We look among 8 films with (0001) faces that contain gold for a surface energy of 0.93 J/m² within 0.02 J/m², calculating one candidate after another with EAM in LAMMPS 22 Jul 2025. The table lists the mean nearest-neighbour distance of every candidate, as known from earlier calculations.

```
candidate       crystal structure    film  mean nearest-neighbour distance (Å)
CuAu2(0001)                 P-3m1  13.3 Å                                2.617
Au(0001)                 P6_3/mmc  16.7 Å                                2.836
Cu9Au2Pt(0001)              P-3m1  19.2 Å                                2.589
Ag2Au(0001)             CdI2 type  21.7 Å                                2.859
AgAu2(0001)             CdI2 type   7.0 Å                                2.837
Ag3Au2(0001)                 R-3m  11.8 Å                                2.851
Ag2Au7(0001)                P-31m  14.2 Å                                2.818
Ag3Au(0001)              P6_3/mmc   4.7 Å                                2.760
```

Earlier results for films with (0001) faces that contain gold show that those with a larger mean nearest-neighbour distance mostly have a lower surface energy. This guides the choice.

1. For CuAu2(0001), tried first, the surface energy comes out at 1.19 J/m².
2. Above the target, so a larger mean nearest-neighbour distance is needed: Ag3Au(0001), at 2.760 Å, gives 0.93 J/m².

This crystal is therefore the answer, found after two runs.